## Matching a target band gap within a set of crystals of two elements

Suppose we need a crystal with a band gap of 4.4 eV, within 0.2 eV, and we have 13 crystals of two elements to choose from. The band gap is calculated with SCAN in GPAW, one candidate at a time. It is important to know that the atomic positions and cell shapes came from an earlier relaxation with r2SCAN+D3(BJ).

The table below gives the mean atomic mass of each candidate, a value we already know before the search begins.

| candidate | structure | mean atomic mass (u) |
|---|---|---|
| SiBr3 | C2/m | 66.95 |
| SnF4 | I4/mmm | 38.94 |
| PbI4 | P-43m | 142.96 |
| BiI | C2/m | 167.94 |
| SiCl3 | C2/m | 33.61 |
| HBr | I4mm | 40.46 |
| BiI | CsCl type | 167.94 |
| SiI3 | C2/m | 102.20 |
| TaS2 | CdI2 type | 81.69 |
| GaTe | zinc blende | 98.66 |
| TaO2 | CdI2 type | 70.98 |
| GaTe | C2/m | 98.66 |
| InTe | P-6m2 | 121.21 |

We can let earlier results guide the search. Among crystals of two elements, those with a higher mean atomic mass have mostly shown a smaller band gap.

1. We begin with BiI (CsCl type), whose band gap comes out as 0.0 eV.
2. Since the result is too low, the next candidate should have a lower mean atomic mass. TaO2, at 70.98 u, gives 0.0 eV.
3. To bring the value up toward the target, we pick a crystal with a lower mean atomic mass, namely SiCl3 with 33.61 u. It yields 5.4 eV.
4. A linear estimate from the last two results gives a mean atomic mass of about 40.53 u. The closest remaining candidate is HBr, at 40.46 u. The result is 4.7 eV.
5. This is too high, so we next try a crystal with a higher mean atomic mass: SiBr3, whose mean atomic mass is 66.95 u. It gives 4.5 eV.

This crystal therefore meets the target of 4.4 eV within the tolerance, and the search stops after five runs.